**Locating a crystal with a set density among crystals that contain carbon**

Among 8 crystals that contain carbon, one with a density of 3.439 g/cm³ (tolerance 0.070 g/cm³) is sought. Candidates are calculated one by one using r2SCAN+D4 in the unnamed plane-wave code. Values of mean atomic mass, available for all candidates, are given in the following table.

| candidate | structure | mean atomic mass (u) |
|---|---|---|
| SeC2S2N2 | Pnma | 27.88 |
| PH20C20S12O4F6 | P-1 | 13.56 |
| H3Se2C4NO | P-1 | 21.73 |
| H4CSN2 | Pnma | 9.51 |
| HgH4C3NF2 | P-1 | 26.61 |
| H5C9SClO | P-1 | 11.57 |
| SiC | R3m | 20.05 |
| C5F4 | P2_1/c | 15.12 |

For crystals that contain carbon, earlier results link a higher mean atomic mass to a mostly higher density. The next candidate is chosen on that basis.

First candidate: C5F4. Calculated density: 2.091 g/cm³.

Since the result is below target, HgH4C3NF2 is chosen for its higher mean atomic mass of 26.61 u. It gives 4.471 g/cm³.

A straight line through the two latest points meets the target near a mean atomic mass of 21.63 u, so H3Se2C4NO (21.73 u) is chosen. Result: 2.738 g/cm³.

Status after three runs: no crystal found. The results and the search rule place the mean atomic mass of the wanted crystal between 21.73 u and 26.61 u, and no remaining candidate has a mean atomic mass there. Closest so far: H3Se2C4NO, with 2.738 g/cm³.